For Si11Sn (C222), the pressure was sought at which the lattice parameter b equalled 6.839 Å to within 0.008 Å. The lattice parameter b was calculated with r2SCAN using VASP. Only the settings 0, 3, 6 and 12 GPa were accessible to the calculations.

The search began at 12 GPa, where the result was 6.691 Å.
The current value was too low, and because pressure usually shortens the lattice parameters, the search turned to the side this implied. At 6 GPa the result was 6.773 Å.
The last two results, joined by a straight line, pointed to roughly 1.2 GPa. Since 0 GPa was the nearest available setting, the run was made there, giving 6.857 Å.
The results at 0 GPa and 6 GPa bracketed the target. A run at 3 GPa, which lay between them, gave 6.817 Å.
The search ended without a setting inside the tolerance. Results at the adjacent settings 0 GPa and 3 GPa bracketed the target of 6.839 Å, with 0 GPa the closer at 6.857 Å. Interpolating linearly, the target would have been reached at roughly 1.3 GPa.